# The bulk modulus of crystals of space group Cm and the search for a target value

Among 14 crystals of space group Cm, we look for one whose bulk modulus comes to 56 GPa, with a tolerance of 1 GPa. We compute the bulk modulus candidate by candidate, using Stillinger-Weber in LAMMPS 22 Jul 2025.

Each candidate's volume per atom is known from earlier calculations. The values are as follows.

```
candidate     volume per atom (Å³)
ZnCd2Hg3Te6                  32.85
ZnCd3HgTe5                   32.72
ZnCd4Te5                     32.78
Zn10TeSe8S                   23.10
Hg6Te3SeS2                   29.64
Cd3Hg3Te5Se                  32.87
ZnCd4HgS6                    23.99
Zn4TeSe3                     24.30
ZnCd4Te2Se2S                 28.27
ZnCdHgS3                     23.11
Zn3HgTe3Se                   28.16
Cd7Te5SeS                    31.61
Zn4HgSe2S3                   21.96
Zn2Cd4Te3Se3                 28.90
```

Earlier results show a trend for crystals of space group Cm. When their volume per atom is larger, their bulk modulus is mostly lower, so I let this guide the choice.

Our first calculation treats ZnCd3HgTe5 and gives a bulk modulus of 45 GPa.

To raise the result, we look for a crystal with a smaller volume per atom. Zn2Cd4Te3Se3, at 28.90 Å³, gives 55 GPa.

The result falls within the tolerance, so this is the crystal the search is after.